Searching crystals that contain zinc for a wanted band gap

Problem: which of 13 crystals that contain zinc has a band gap of 2.7 eV, to within 0.1 eV? We calculate the band gap with PBE in FLEUR, one candidate at a time. The crystal structures had been relaxed with PBEsol before these calculations. The following table gives the known mean atomic mass of each candidate.

```
candidate          mean atomic mass (u)
Zn2HgSn (F-43m)                     113
MgZnTe2 (P3m1)                       86
MgZnCd2Te4 (Pmm2)                   103
Zn4CdS5 (R3m)                        53
NaLiZnS2 (I-4m2)                     32
MgZnAl4O8 (F-43m)                    23
ZnO (zinc blende)                    41
Mg3Zn2O5 (Immm)                      28
ZnGeO3 (R-3)                         37
HfTaZnRe (F-43m)                    153
Mn4Zn5Ni (Cmmm)                      61
ZnCu (CsCl type)                     64
ZnCdTeSe (R3m)                       96
```

Earlier results for crystals that contain zinc show that those with a higher mean atomic mass mostly have a smaller band gap. We use this to decide which candidate to try next.

1. Starting with Mn4Zn5Ni, we find a band gap of 0.0 eV.
2. As the value falls short of the target, the next candidate is chosen with a lower mean atomic mass. This is MgZnAl4O8 (23 u), which yields 4.5 eV.
3. A linear estimate from the last two points suggests a mean atomic mass near 38 u. The closest remaining candidate is ZnGeO3, at 37 u, which gives 2.5 eV.
4. From the last two results, a linear estimate gives a mean atomic mass of about 36 u. Among the crystals not yet calculated, NaLiZnS2 is closest with 32 u. Its result is 2.1 eV.
5. The result for NaLiZnS2 moved away from the target, against the rule of thumb. So the mean atomic mass is not all that counts, and we continue the search. With the value too low, the next choice is Mg3Zn2O5, which has a lower mean atomic mass of 28 u and gives 2.7 eV.

This crystal matches the target of 2.7 eV, and the search ends after five runs.